Goal: among 8 films that contain silicon, one with an ionisation energy of 2.22 eV, within 0.10 eV. The ionisation energy is calculated per candidate with AM05 in Quantum ESPRESSO. The crystal structures were relaxed with PBEsol before these calculations. Previous calculations provide the band gap of each candidate. The table lists them.

```
candidate      crystal structure                     film  band gap (eV)
TiSiO4(001)                 P2_1                    4.8 Å            1.1
CsSi(001)                   Cmcm                    7.8 Å            0.3
SiO2(100)               P4_12_12                    5.0 Å            5.7
Si3Ge(11-20)                 R3m          3.9 Å, H-capped            2.1
SiGe(110)            zinc blende          9.8 Å, H-capped            1.0
Mg3BeSi2(111)                  –  15 Å, Be at the surface            0.2
Mg2Si(111)                     –  15 Å, Mg at the surface            0.4
ZnSiN2(11-20)                R3m                    9.2 Å            1.2
```

Within films that contain silicon, earlier results show that the ionisation energy is mostly higher when the band gap is larger. Candidates are chosen with this in mind.

1. Starting with Si3Ge(11-20), we get 4.94 eV.
2. Since the value is above the target, the next choice is CsSi(001), whose band gap is smaller at 0.3 eV. The result is 2.22 eV.

The result matches the target of 2.22 eV, so this is the crystal sought. The search ends after two runs.